# Which of the crystals that contain carbon has the wanted Young's modulus

Goal: a Young's modulus of 72 GPa, within 10 GPa, among 9 crystals that contain carbon. The Young's modulus comes from SevenNet-l3i5 calculations in SevenNet, one candidate at a time. The following table shows the formation energy of the candidates, as obtained in earlier calculations.

```
candidate         formation energy (eV/atom)
ZrHfAl4C5 (R3m)                      -0.4393
GeSn2C (P-4m2)                        0.5849
HfNbCN (C2)                          -1.1240
HfTi2CN2 (P-3m1)                     -1.5016
TiVC2 (Fd-3m)                        -0.6933
Cu3SeC (Pmmm)                         0.4769
TiTaWC3 (Imm2)                       -0.5275
TiMo2C3 (P-6m2)                      -0.2413
GeSiC2 (R3m)                          0.0699
```

For crystals that contain carbon, those whose formation energy is higher have mostly had a Young's modulus that is lower, according to earlier results. That guides which candidate comes next.

Starting with GeSiC2, the Young's modulus is 307 GPa.

Above target. The next choice is GeSn2C, with a higher formation energy of 0.5849 eV/atom, giving 41 GPa.

The last two results, on a straight line, call for a formation energy near 0.5249 eV/atom. Cu3SeC comes closest with 0.4769 eV/atom and gives 74 GPa.

The search is complete after three runs, since this crystal is the one that was looked for.